Which biaxial strain in the (100) plane gives the wanted maximum zone-centre phonon frequency without LO shift for Ta3VO10 (Pm)

The task is to find the biaxial strain in the (100) plane at which the maximum zone-centre phonon frequency without LO shift of Ta3VO10 (Pm) reaches 977.4 cm⁻¹, within 4.0 cm⁻¹. Calculations with PET-MAD-S 1.6 in UPET 0.3.1 answer it. Only -1.5, -0.75, 0, +0.75 and +1.5 % can be used. Other settings are not available for runs.

The opening run uses -0.75 %. It yields 1002.7 cm⁻¹. Too high so far. To find the direction, the next run is at 0 %. The result is 980.0 cm⁻¹. The target is met. The search ends here, after two runs.